**Setting the biaxial strain in the (001) plane for a target mean nearest-neighbour distance in LaAl2Ni (Cmmm)**

We look for the biaxial strain in the (001) plane that gives LaAl2Ni (Cmmm) a mean nearest-neighbour distance of 2.649 Å, within 0.002 Å, using PBEsol calculations in VASP. The available runs cover -0.75, 0, +0.75 and +1.5 % and nothing in between.

The search opens at 0 %, where the result is 2.626 Å.

The value so far is too low. Since stretching a crystal usually moves its atoms apart, the next setting to try is +1.5 %, which gives 2.649 Å.

The run at +1.5 % gives 2.649 Å, close enough to 2.649 Å, and the search ends after two runs.